Finding a suitable minimum direct gap among crystals that contain selenium

This page records a search among 11 crystals that contain selenium for a minimum direct gap of 1.337 eV (tolerance 0.070 eV). Each candidate was calculated individually with optB88-vdW as implemented in SIESTA 5.4.2. Before these calculations, all structures were relaxed with PBE.

For every candidate, the mean atomic mass is known beforehand and given below.

```
candidate    structure  mean atomic mass (u)
Zn2Cd2Te3Se        R3m                   102
MgHg3SeS3           Pm                   100
Mg6Te5Se          P3m1                    72
NaGaSe2         I4/mcm                    63
Zn5Se4S            R3m                    67
In2Se3              Cc                    93
ZrSnSe2S2           C2                    72
MgCdSe2           P3m1                    74
BaAg2SnSe4        I222                    98
Ga2Se3              Cc                    75
Al2Se3              Cc                    58
```

In earlier results for crystals that contain selenium, crystals with a higher mean atomic mass have mostly shown a smaller minimum direct gap. This observation is used to choose among the candidates. The value obtained for ZrSnSe2S2, the starting candidate, is 0.971 eV. To raise the result, a candidate with a lower mean atomic mass is needed. NaGaSe2, at 63 u, gives 1.686 eV. The last two results define a straight line. It reaches the target at a mean atomic mass of about 67 u. Among those left, Zn5Se4S is closest, at 67 u, and gives 1.290 eV. Since the value is within the tolerance, this crystal is identified as the one sought, and no further candidates need to be examined.